# Tuning the uniaxial stress of Ta3S4 (C2/m) by strain along [100] under uniaxial stress

The aim was to find the strain along [100] under uniaxial stress at which the uniaxial stress of Ta3S4 (C2/m) came to 1.28 GPa, within 0.30 GPa. The runs used PBE in the unnamed plane-wave code. Only a fixed set of settings was available for the simulations: -2, -1, +1 and +2 %.

The initial run was made at -2 % and gave -2.82 GPa.

The value so far was too low. Since more stretching needs more tensile stress, the next run used -1 %, which gave -1.40 GPa.

A straight line through the last two runs reached the target at about +0.9 %. The nearest available setting was +1 %, which gave 1.36 GPa.

With that, the target of 1.28 GPa was met, and the search stopped.